The task is to find the biaxial strain in the (001) plane that brings the band gap of Y3In5N8 (Cmm2) to 1.33 eV within 0.02 eV. To this end, calculations were performed with PBE in SIESTA. Structural relaxation had been carried out in advance with LDA, and the resulting geometries were used as given. It should be noted that results can be obtained only at -2.4, -1.2, 0, +1.2 and +2.4 %.

The initial run was made at 0 % and produced 1.23 eV. The value falls short of the target, but from one run it cannot be told which way to go. A second calculation at +2.4 % was carried out for this reason and yielded 0.92 eV.

A linear estimate from the last two results places the target at about -0.8 %. The run was made at -1.2 %, the closest setting available, and yielded 1.33 eV. The result is within the tolerance, so no further runs are required.